At which strain along [1-100] under uniaxial stress does the mean nearest-neighbour distance of SiC (P6_3mc) come to 1.887 Å, within 0.001 Å? Calculations with PBE in VASP answer this. Runs are possible at -1.6, -0.8, 0, +0.8 and +1.6 % only.

A first run at 0 % returns 1.895 Å. The value so far is too high. Since stretching a crystal usually moves its atoms apart, the search moves to -0.8 %, which gives 1.887 Å. This lies within the tolerance, so the search stops here.